# Screening crystals that contain gallium for a target value of volume per atom

The task is to find one of 9 crystals that contain gallium whose volume per atom is 28.313 Å³, within 0.600 Å³. The volume per atom is obtained from calculations with PBE in VASP 6.6.1, made for a single candidate at a time. The table below lists the mean atomic mass, already known, for each of the candidates.

```
candidate      structure  mean atomic mass (u)
Ga3InN4              R3m                 47.50
GaIn2Sb2As          P3m1                102.97
YGaN2             P4/mmm                 46.66
Al2Ga3InAs4N2         Cm                 58.80
GaAl3N4               Cm                 25.84
Ga7As3PN3            R3m                 56.13
Ga3Ir4Si           Im-3m                125.77
Cr2GaCo          Heusler                 58.16
Al3GaIn4Se12          R3                 77.88
```

In earlier results for crystals that contain gallium, the mean atomic mass and the volume per atom have mostly risen together, so that a higher mean atomic mass points to a larger volume per atom. This serves as a guide for the search.

1. A first calculation, for Ga3InN4, gives 12.816 Å³.
2. To raise the result, a crystal with a higher mean atomic mass is chosen, namely GaIn2Sb2As at 102.97 u, and it yields 32.071 Å³.
3. Being too high, this points towards a lower mean atomic mass. The candidate Al3GaIn4Se12, with a mean atomic mass of 77.88 u, gives 23.889 Å³.

The search ends after three runs without a crystal that meets the requirement. Both the values obtained and the guiding rule indicate that a mean atomic mass between 77.88 u and 102.97 u would be needed, yet no untried candidate has a mean atomic mass in that range. Of the crystals examined, GaIn2Sb2As came nearest, with 32.071 Å³.